**In search of the right biaxial strain in the (0001) plane: the volume per atom of MoSeS (P-6m2)**

The aim here is to find the biaxial strain in the (0001) plane at which MoSeS (P-6m2) attains a volume per atom of 18.03 Å³, to within 0.05 Å³. The answer comes from calculations with PBE+D3(BJ), run in GPAW. Within this study, a crystal can be computed at -2.4, -1.6, -0.8 and 0 % only.

The search begins at -0.8 %, where the result is 18.16 Å³. It is well established that stretching a crystal usually gives it more volume. As the current result was too high, the setting -1.6 % was the sensible next choice, and it returned 17.92 Å³. The search ended without a match. The target of 18.03 Å³ falls between the results for the adjacent settings -1.6 % and -0.8 %, but both miss it by more than the tolerance allows. The nearest result came from -1.6 %, with 17.92 Å³. Interpolating linearly between the two suggests the target would be reached at about -1.23 %.